To find which of 11 crystals that contain nickel has a quasiparticle mass enhancement within 0.1 of 1.5, I calculated the candidates in turn with PBEsol+DMFT, using w2dynamics. The atomic positions and cells were taken from a prior r2SCAN relaxation. The calculations assume a paramagnet at 600 K.

From earlier calculations, the maximum instantaneous d-shell moment of each candidate is already known:

```json
[
  {"candidate": "Al2Ni (I4/mcm)", "max. instantaneous moment of a d shell (μB)": 0.95},
  {"candidate": "Ni3C (R-3c)", "max. instantaneous moment of a d shell (μB)": 1.05},
  {"candidate": "Ni2W (Cmcm)", "max. instantaneous moment of a d shell (μB)": 1.05},
  {"candidate": "Zn2Ni5Cu (I4/mmm)", "max. instantaneous moment of a d shell (μB)": 1.00},
  {"candidate": "SrNi2Ge2 (I4/mmm)", "max. instantaneous moment of a d shell (μB)": 0.98},
  {"candidate": "Ni2Si (antifluorite)", "max. instantaneous moment of a d shell (μB)": 0.98},
  {"candidate": "NiRu (P4/nmm)", "max. instantaneous moment of a d shell (μB)": 1.59},
  {"candidate": "HfNi2Si2 (I4/mmm)", "max. instantaneous moment of a d shell (μB)": 0.96},
  {"candidate": "NiPt (CsCl type)", "max. instantaneous moment of a d shell (μB)": 1.07},
  {"candidate": "NiPdO2 (R-3m)", "max. instantaneous moment of a d shell (μB)": 1.53},
  {"candidate": "NiAu5Sn6 (R-3)", "max. instantaneous moment of a d shell (μB)": 0.94}
]
```

I chose with one rule in mind: for crystals that contain nickel, earlier results show the maximum instantaneous d-shell moment and the quasiparticle mass enhancement mostly rise together, so a larger maximum instantaneous d-shell moment points to a larger quasiparticle mass enhancement.

First up was Ni3C, at 1.3. As the last result was too low, the search moved to a larger maximum instantaneous d-shell moment and took NiPdO2 (1.53 μB), giving 3.1. Joining the last two results with a straight line, I expected the target at a maximum instantaneous d-shell moment of roughly 1.10 μB. So I took NiPt (1.07 μB) and got 1.5. That makes this the crystal I was after, matching 1.5 closely enough.